### Finding the biaxial strain in the (10-10) plane at which BaMnO3 (P6_3/mmc) reaches a chosen mean nearest-neighbour distance

The aim here is to find the biaxial strain in the (10-10) plane at which the mean nearest-neighbour distance of BaMnO3 (P6_3/mmc) reaches 2.077 Å, within 0.001 Å. This is done with calculations using PBEsol in VASP. It should be kept in mind that runs are possible only at -2, -1, 0, +1 and +2 %.

At +1 %, the first calculation gives 2.090 Å. The current result is too high. From physics it is known that stretching a crystal usually moves its atoms apart. Following this, the next run used -1 % and gave 2.080 Å. A straight line through the last two runs reaches the target at about -1.6 %. The nearest setting available is -2 %, which gives 2.077 Å. The result is within the tolerance, so the search is complete after three runs.

To make the steps easier to follow, every run described above is listed in the table below in the order it was made.

| strain (%) | mean nearest-neighbour distance (Å) |
|---|---|
| 1 | 2.090 |
| -1 | 2.080 |
| -2 | 2.077 |